### Determination of the share of In replaced by Ga that sets the mean nearest-neighbour distance of In2SeS (P-6m2)

To find the share of In replaced by Ga giving In2SeS (P-6m2) a mean nearest-neighbour distance of 2.413 Å (tolerance 0.010 Å), a series of PBE+D3(BJ) calculations was run in VASP. Only the settings 0, 25, 50, 75 and 100 % can be run.

At 0 %, the calculated value is 2.598 Å. Because the first run was made at an end setting and gave a value above the target, the search can continue on one side only. The next run uses 25 % and gives 2.555 Å. The result moved toward the target without reaching it, so the setting is taken further to 50 %, giving 2.508 Å. Continuing in the same direction, a run at 75 % gives 2.460 Å. A linear estimate from the last two points puts the target near 99 %. The run at 100 %, the closest available setting, gives 2.406 Å. The result is within the tolerance, so no further runs are needed. Total: five runs.